**A target band gap among crystals that contain silicon**

Among 15 crystals that contain silicon, the search looks for one with a band gap of 11.1 eV, within 0.4 eV. Each candidate is calculated separately with DD-RSH-CAM in VASP 6.6.1. These calculations start from structures relaxed with another method, HSE06. For all candidates, the mean atomic mass is known beforehand:

```
candidate          structure  mean atomic mass (u)
SiGe             zinc blende                  50.4
SrSiAs2                I-42d                  66.4
CaSiO3      cubic perovskite                  23.2
ZnSiAs2                I-42d                  60.8
Si5SnN8                   Pm                  26.5
SiO2                  P3_221                  20.0
Mg2SiSnAs4               I-4                  61.9
SiO2                   I-42d                  20.0
SiC              zinc blende                  20.0
Sr2SiO4               I4/mmm                  38.2
Li8SiSnO8               Amm2                  18.4
CdSiAs2                I-42d                  72.6
HfCd4SiO8               P2/m                  56.0
Ga4Si2SeS                I-4                  55.8
SnSiO4                  P6_3                  35.1
```

In crystals that contain silicon, the band gap is mostly smaller when the mean atomic mass is higher, as earlier results show. The search uses this trend to pick candidates.

For ZnSiAs2, the first candidate, the result is 1.7 eV.

To raise the result, the search moves to a lower mean atomic mass, choosing SiO2 (P3_221) (20.0 u). Its result is 10.8 eV.

That is within the tolerance, which ends the search with this crystal.